The search covers 12 crystals of two elements, of which one with a shear modulus of 46.7 GPa, to within 4.0 GPa, is required. Each candidate is calculated individually with PBE in SIESTA.

For each candidate, the volume per atom has been determined in earlier calculations. These values are collected below.

```
candidate    structure  volume per atom (Å³)
TiSi         NiAs type                 17.08
AlP           wurtzite                 21.16
YPt2       cubic Laves                 18.94
AlAs       zinc blende                 23.91
TiCu         CsCl type                 14.56
MoP            WC type                 14.63
LaPt2      cubic Laves                 20.16
SrCa         CsCl type                 45.94
SrCa3       Cu3Au type                 43.05
Zn3W        Cu3Au type                 14.17
MgS2              C2/m                 21.28
BaLi5           P6/mmm                 28.24
```

The choice is guided by a trend in earlier results for crystals of two elements: those with a larger volume per atom mostly show a lower shear modulus. The first candidate is Zn3W, for which the shear modulus comes out as 94.6 GPa. To lower the result, the search moves to a larger volume per atom, selecting BaLi5 (28.24 Å³). The value obtained is 5.2 GPa. The last two results, joined by a straight line, point to a volume per atom of about 21.71 Å³. This is best matched among the remaining candidates by MgS2 (21.28 Å³), for which the value is 15.4 GPa. This result is too low, so a crystal with a smaller volume per atom is taken next: TiCu, with a volume per atom of 14.56 Å³. It gives 49.0 GPa. With this value, the crystal meets the target of 46.7 GPa and the search is complete after four runs.